Searching among crystals of space group Imm2 for a given minimum direct gap

Using HSE06 in the unnamed plane-wave code, we calculate the minimum direct gap of 9 crystals of space group Imm2 one at a time until one reaches 1.1 eV, within 0.2 eV.

From earlier calculations, the formation energy of each candidate is already known, and the values are listed below.

| candidate | formation energy (eV/atom) |
|---|---|
| Cd4HgTe4Se | -0.5484 |
| Zn4CdTe4Se | -0.6517 |
| Zn4BeTe2Se3 | -0.7273 |
| SrHf2PbO6 | -3.0083 |
| ScGa2InSe6 | -0.8334 |
| ScGa2InS6 | -0.9711 |
| ScGa2InO6 | -2.3070 |
| MgSn2Pb2Se5 | -0.6449 |
| BaSrZr2O6 | -3.4069 |

Within crystals of space group Imm2, those with a higher formation energy have in earlier results mostly shown a smaller minimum direct gap, so the formation energy serves as a guide when choosing among the candidates.

We start with MgSn2Pb2Se5 and obtain a minimum direct gap of 0.6 eV. Since the result is below the target, we turn to a crystal with a lower formation energy, namely ScGa2InS6 (-0.9711 eV/atom). It gives 1.1 eV. This is the crystal we were looking for, so the search ends here after two runs.